I search for the strain along [100] under uniaxial stress that gives SiO2 (C222_1) a volume per atom of 15.70 Å³ (tolerance 0.02 Å³), calculating with Tersoff in LAMMPS 22 Jul 2025. My calculations are restricted to -2, -1, 0, +1 and +2 %, so the answer has to come from those runs.

First run at +1 %: 15.82 Å³.

The value so far is too high. Since stretching a crystal usually gives it more volume, I moved to 0 %, which gives 15.70 Å³.

That is within the tolerance, so I stop here after two runs.